Search over biaxial strain in the (001) plane for the in-plane stress of Co5Ni (P2/m)

The aim is the biaxial strain in the (001) plane at which Co5Ni (P2/m) has an in-plane stress of 2.2 GPa, within 0.4 GPa. Runs with CHGNet 0.3.0 in the chgnet package are used to find it. The available settings are limited to -1.5, -0.75, +0.75 and +1.5 %.

The search starts at -0.75 %, which gives -2.1 GPa.

So far the value was too low. The next setting, +1.5 %, lies on the side indicated by the fact that more stretching needs more tensile stress. Its result was 4.1 GPa.

A linear estimate from the last two results puts the target near +0.81 %. The closest setting is +0.75 %, which gives 2.0 GPa.

The value is close enough to the target, so no further run is needed. The search took three runs.